**Finding the pressure that gives W2Mo2Se5S3 (P3m1) the band gap we want**

Suppose we want the band gap of W2Mo2Se5S3 (P3m1) to be 0.22 eV, give or take 0.02 eV. What pressure is needed? Calculations with LDA, using SIESTA, will tell us. We are limited to a fixed set of settings here, namely 0, 2, 4, 6 and 8 GPa, so no other values can be chosen.

The first run, at 0 GPa, gives 0.54 eV. Our first run sat at one end of the range of settings, and the value it gave was too high. The only way forward is towards the other end, so we try 4 GPa next and obtain 0.35 eV. The last two runs define a straight line, which crosses the target near 6.7 GPa. The closest setting on offer is 6 GPa. It gives 0.28 eV. Fitting a straight line to the last two runs puts the target at about 7.7 GPa. Running at the nearest available setting, 8 GPa, we obtain 0.21 eV. The result is close enough to the target value of 0.22 eV, so no further runs are needed.